## Finding the share of Se replaced by Te that gives Zn5Se2S3 (C2) a chosen band gap

The aim here is to find the share of Se replaced by Te at which Zn5Se2S3 (C2) has a band gap of 1.66 eV, within 0.01 eV. The band gap was calculated with PBE in CP2K 2026.2. The geometries entering these calculations come from a prior relaxation with PBEsol. The setting can take only the values 0, 25, 50, 75 and 100 %, and no other values were available for the calculations.

The first run, at 100 %, gives 1.55 eV. Because the first run was made at an extreme setting and its value came out too low, the search can move in one direction only. With 50 %, the result is 1.67 eV. With 1.67 eV at 50 %, the target is met, after two runs.